To find a crystal among 9 crystals that contain beryllium whose formation energy equals −1.21 eV/atom within 0.05 eV/atom, we calculated the formation energy candidate by candidate using PBEsol in VASP.

Values of the mean nearest-neighbour distance for all candidates are available from earlier calculations and are listed below.

```
candidate          mean nearest-neighbour distance (Å)
HfBe2Co (Heusler)                               2.4512
Zn3BeS4 (P-43m)                                 2.1985
ZnBeO2 (Pmn2_1)                                 1.7187
K2Be2SbAs (P-6m2)                               2.7085
ZnBe2 (C2/c)                                    2.3577
MgBe9Ga2 (P-62m)                                2.2977
BeCd3O4 (P3m1)                                  1.9669
ZnBe2Cd2Te5 (R3m)                               2.5489
ZnBeCdSe3 (P3m1)                                2.3637
```

Among crystals that contain beryllium, earlier results indicate that a larger mean nearest-neighbour distance is mostly accompanied by a higher formation energy. This relation was used to select the next candidate.

1. The search started with ZnBe2, whose formation energy comes out as 0.13 eV/atom.
2. The value exceeds the target, and we therefore selected ZnBeO2, whose mean nearest-neighbour distance of 1.7187 Å is smaller. Its calculation gives −2.08 eV/atom.
3. A straight line through the last two results puts the target at a mean nearest-neighbour distance of about 1.9703 Å. Of the candidates left, BeCd3O4 comes nearest, with 1.9669 Å. It gives −1.24 eV/atom.

With agreement within the tolerance, this crystal is the one sought, found after three runs.